This section finds the biaxial strain in the (10-10) plane that gives MgCdSe2 (R3m) a mean nearest-neighbour distance of 2.5900 Å. The tolerance is 0.0010 Å. r2SCAN calculations in the unnamed plane-wave code are used. Only the settings -1, -0.5, 0, +0.5 and +1 % can be used.

At 0 %, the first run gives 2.5956 Å.

The last result is too high, and stretching a crystal usually moves its atoms apart. The next setting is -1 %. It yields 2.5853 Å.

A linear estimate from the last two runs puts the target near -0.54 %. We run at -0.5 %, the closest setting, and get 2.5904 Å.

The target is met within the tolerance, and the search is complete.